**Searching crystals of space group P4mm for a crystal with a given density of states near the Fermi level**

The task is to find which of 12 crystals of space group P4mm has a density of states near the Fermi level of 1.274 states/eV per atom, within 0.030 states/eV per atom. The density of states near the Fermi level is calculated for one candidate at a time with WC in SIESTA 5.4.2. These calculations start from structures relaxed with another method, r2SCAN. For all candidates, the mean atomic mass is known beforehand:

| candidate | mean atomic mass (u) |
|---|---|
| ZrTiNb2N4 | 48 |
| Ti2Cu5AgW2 | 89 |
| Nb2Cr2CN | 53 |
| Ti2Nb2CN3 | 42 |
| Zr2Nb2CN3 | 53 |
| Ti2Cu5AgMo2 | 71 |
| FeCoNiPt | 92 |
| ZrTiMo2N4 | 48 |
| Ti2Nb2Cu5Ag | 71 |
| MnFeNiPt | 91 |
| Ti2Ta2Cu5Ag | 88 |
| Hf2Nb2CN3 | 75 |

Among crystals of space group P4mm, a higher mean atomic mass mostly goes with a higher density of states near the Fermi level, according to earlier results. This guides the choice of candidates.

The first run, for Nb2Cr2CN, yields a density of states near the Fermi level of 0.417 states/eV per atom.

Too low. The next candidate, MnFeNiPt, has a higher mean atomic mass of 91 u and gives 1.266 states/eV per atom.

With this value inside the tolerance, the crystal is the one sought, and the workflow finishes after two runs.